The aim of this numerical experiment is to find the biaxial strain in the (001) plane at which the c-axis product of resistivity and mean free path of YNi2B2C (I4/mmm) reaches 9.26 ×10⁻¹⁶ Ω m², within 0.10 ×10⁻¹⁶ Ω m², using PBEsol calculations in the unnamed code. Within the present set of calculations, the setting can take only the values -3, -2, -1 and 0 %, and values in between are not accessible.

At -1 %, the starting point of the search, the result is 10.35 ×10⁻¹⁶ Ω m².

Since the value is too high and a single point cannot indicate which way to proceed, a second run at -2 % follows. It gives 9.71 ×10⁻¹⁶ Ω m².

Fitting a straight line to the last two results suggests a setting of about -2.7 %. The run at -3 %, which is closest to this estimate, gives 9.22 ×10⁻¹⁶ Ω m².

With this value inside the tolerance, the search is complete after three runs.